Using VASP 6.6.1 with optB88-vdW, I determine which of 9 crystals that contain selenium has a maximum zone-centre phonon frequency without LO shift of 41.68 cm⁻¹, to within 6.00 cm⁻¹, by calculating one candidate after another.

Known values of the mean nearest-neighbour distance, from earlier calculations, for each candidate:

| candidate | structure | mean nearest-neighbour distance (Å) |
|---|---|---|
| RuSe2 | Pa-3 | 2.5042 |
| NaLuSe2 | R-3m | 2.8697 |
| Cu2Se | Pn-3m | 2.2671 |
| Pb3SeS2 | P-3m1 | 3.0129 |
| PbSe | rock salt | 3.1004 |
| Se2C | rutile | 1.7089 |
| Bi2Se3 | R-3m | 2.9350 |
| HfSe2 | CdI2 type | 2.6850 |
| Sb2Se3 | R-3m | 2.8725 |

Earlier results for crystals that contain selenium show that those with a larger mean nearest-neighbour distance mostly have a lower maximum zone-centre phonon frequency without LO shift. I use this to guide the choice of the next candidate.

1. The first candidate is HfSe2, which gives 211.78 cm⁻¹.
2. Too high. The next candidate has a larger mean nearest-neighbour distance: Sb2Se3 (2.8725 Å). The result is 199.03 cm⁻¹.
3. The value is above the target. I move to PbSe, whose mean nearest-neighbour distance is larger (3.1004 Å), and obtain 44.39 cm⁻¹.

This is the crystal sought. The search is complete.